The aim is to find the biaxial strain in its plane that gives ZrS2 (single layer) a band gap of 1.277 eV, to within 0.020 eV. We run calculations with PBE in CP2K to find it. The runs are limited to -2, -1, 0, +1 and +2 %.

We start at 0 %. The result is 1.167 eV.

That is too low. To find out which way to go, we make a second run at +2 %. The result is 1.382 eV.

A straight line through the last two runs reaches the target at about +1.0 %. The nearest setting we can use is +1 %. It gives 1.279 eV.

This is within the tolerance of the target, so the search ends.

The next table shows every run in the order it was done.

| strain (%) | band gap (eV) |
|---|---|
| 0 | 1.167 |
| 2 | 1.382 |
| 1 | 1.279 |